Which of 12 crystals of two elements has a transverse speed of sound of 2.29 km/s, to within 0.10 km/s? The transverse speed of sound is calculated for one candidate at a time, with PET-MAD-S 1.6 in UPET 0.3.1. The following table gives the known mean atomic mass for each candidate.

```
candidate             mean atomic mass (u)
Si7Pb (I-42m)                         50.5
LaMg2 (cubic Laves)                   62.5
Zn2Si (antifluorite)                  52.9
TaMo2 (P-3m1)                        124.3
CsI (CsCl type)                      129.9
Si3Ge (Fmm2)                          39.2
AuPt3 (Cu3Au type)                   195.6
TiSi (Pnma)                           38.0
Hf2Zn (I4/mmm)                       140.8
GaSi11 (Cm)                           31.6
Ag3Pd (Cu3Au type)                   107.5
BeS (zinc blende)                     20.5
```

Among crystals of two elements, a higher mean atomic mass has mostly gone with a lower transverse speed of sound in earlier results. This helps us decide which candidate to try. The first candidate is Si3Ge, whose transverse speed of sound comes out at 3.80 km/s. To bring the value down, we pick a crystal with a higher mean atomic mass: Ag3Pd, at 107.5 u. This gives 1.70 km/s. This is too low, so the next candidate should have a lower mean atomic mass: LaMg2, with 62.5 u. It gives 2.29 km/s. That is within the tolerance, so the search ends here after three runs.